For Fe2Ni3Pt3 (P4mm), we look for the strain along [001] under uniaxial stress at which the mean nearest-neighbour distance comes to 2.525 Å, within 0.001 Å. Each run is a calculation with PBEsol in Quantum ESPRESSO 7.5. Calculations are available only at the following settings: -2, -1, 0 and +1 %.

At 0 %, the first calculation gives 2.521 Å. The value so far is too low. Since stretching a crystal usually moves its atoms apart, the next setting should lie on the side this indicates, so we try +1 %. It gives 2.527 Å. Since 0 % and +1 % are adjacent settings and their results bracket 2.525 Å without either being close enough, no setting satisfies the target. The best we can do is +1 %, which gives 2.527 Å. A straight line through the two results crosses the target near +0.7 %.